At what pressure does the lattice parameter c of Cu2HgSiS4 (I-42m) reach 10.060 Å, within 0.020 Å? We answer this with OFR2 calculations in VASP 6.6.1. Runs are limited to 0, 2, 4, 6 and 8 GPa, and no intermediate settings are available.

Starting at 6 GPa, we obtain 9.946 Å. So far the value is too low. It is known that pressure usually shortens the lattice parameters. The search therefore moves to 4 GPa, which gives 10.029 Å. Since the last step moved toward the target but fell short, the next setting is 0 GPa, further along. The result is 10.216 Å. Since the results at 0 GPa and 4 GPa bracket the target, we choose 2 GPa, which lies between the two, and obtain 10.117 Å. The target of 10.060 Å falls between the results obtained for 2 GPa and 4 GPa, two adjacent settings, and both miss it by more than the tolerance. The search therefore ends with 4 GPa as the closest setting, at 10.029 Å. A straight line through the two results reaches the target near 3.3 GPa.